### Search for a specified ionisation energy in films that contain tellurium

Using PBE in VASP, we calculate the ionisation energy of 11 films that contain tellurium one by one until a value of 4.45 eV, within 0.03 eV, is found. Prior to these calculations, the structures were relaxed with LDA.

Earlier calculations provide the band gap of each candidate, listed as follows.

```
candidate,crystal structure,film,band gap (eV)
MgSnTeS(11-20),R3m,18.3 Å,0.47
Ge5Te4S(010),Cm,4.1 Å,0.51
InCuTe2(110),I-42d,8.7 Å,0.83
PbTe(110),rock salt,9.0 Å,0.80
InTlTe2(101),I4/mcm,5.4 Å,0.96
SnPb2TeSe2(110),I4/mmm,9.2 Å,0.26
Pb2TeSe(11-20),R-3m,8.8 Å,0.88
Pb3TeSeS(11-20),P3m1,8.6 Å,1.03
ZnHg4Te5(100),Imm2,6.7 Å,0.99
Cs2TeCl6(111),Fm-3m,17.4 Å,2.48
Ge2SnTe2Se(11-20),P3m1,4.1 Å,0.64
```

Earlier results for films that contain tellurium show that those with a larger band gap mostly have a higher ionisation energy. This guides the choice of candidates.

1. As the first candidate, Cs2TeCl6(111) has an ionisation energy of 5.92 eV.
2. To lower the result, we select PbTe(110), with a smaller band gap of 0.80 eV. Its value is 4.62 eV.
3. Linear estimation from the last two results points to a band gap of about 0.58 eV. We take Ge2SnTe2Se(11-20), whose band gap of 0.64 eV is the closest available, and obtain 4.52 eV.
4. The linear estimate from the last two results places the target near a band gap of 0.53 eV. The closest remaining candidate is Ge5Te4S(010), at 0.51 eV, which yields 4.45 eV.

It is the crystal that was looked for, and the search ends here.